Here there are 11 crystals that contain niobium, and the goal is the one whose Debye temperature comes to 631 K, within 20 K. Each candidate is calculated separately with r2SCAN, using the unnamed plane-wave code. For every candidate the mean atomic mass is already known, and here it is:

```
candidate,mean atomic mass (u)
Nb2C (CdI2 type),65.9
Li2NbSbO6 (R-3),32.5
NbAl5Ir2 (I4/mmm),76.5
Nb3Sb (Pm-3n),100.1
NbPbO3 (cubic perovskite),69.6
Nb3W5 (Im-3m),149.7
Ti3NbN4 (Pm-3m),36.6
NbMo3N4 (P-6m2),54.6
Cs2TaNbO6 (P4/mmm),63.6
TiNbRhMo (F-43m),84.9
Nb3Te4 (P6_3/m),112.7
```

What guides the choice is a trend in earlier results for crystals that contain niobium: where the mean atomic mass is higher, the Debye temperature is mostly lower.

The first candidate is NbMo3N4, with a Debye temperature of 773 K.

We're above the target, so we pick NbAl5Ir2, whose mean atomic mass of 76.5 u is higher. That gives 481 K.

A straight line through the last two results puts the target at a mean atomic mass of about 65.2 u. Among the candidates left, Nb2C comes nearest with 65.9 u, and it gives 504 K.

Since that is too low, Cs2TaNbO6, with a lower mean atomic mass of 63.6 u, is next. Result: 561 K.

If you put the results up on the board next to the rule that guided the search, they say the mean atomic mass of the crystal we are looking for ought to lie between 54.6 u and 63.6 u. When we check the candidates we have not tried yet, though, none of them lands in that range. The nearest result was 561 K, which came from Cs2TaNbO6.